Calculations (bond-order, LAMMPS) are used to find at which strain along [0001] under uniaxial stress the mean nearest-neighbour distance of CdSe (wurtzite) equals 2.623 Å, to within 0.001 Å. Runs are possible only at the following settings: -3, -1.5, 0, +1.5 and +3 %.

The search begins at 0 %, which gives 2.617 Å.

The value so far is too low. Since stretching a crystal usually moves its atoms apart, the next setting was taken on the side this indicates: +3 %, which gave 2.623 Å. This meets the target of 2.623 Å within the tolerance. No further runs were made.